# A worked example: the lattice parameter b of AlGaAg2O4 (C2/m) as a function of the pressure

In this example, the question is at which pressure the lattice parameter b of AlGaAg2O4 (C2/m) reaches 2.802 Å, within 0.004 Å. To answer it, we run calculations with PET-OMAD-S+D3(BJ) in UPET. For this question, the allowed settings are 0, 5, 10, 15 and 20 GPa. A run at any other setting is not possible.

At 0 GPa, the first run comes out at 2.874 Å. So far the value is too high. Since pressure usually shortens the lattice parameters, the next setting should lie on the side this points to, so we try 10 GPa. It gives 2.834 Å.

A straight line through the last two runs reaches the target at about 18.0 GPa. The nearest available setting is 20 GPa, which gives 2.800 Å. We are now within the tolerance, which ends the search after three runs.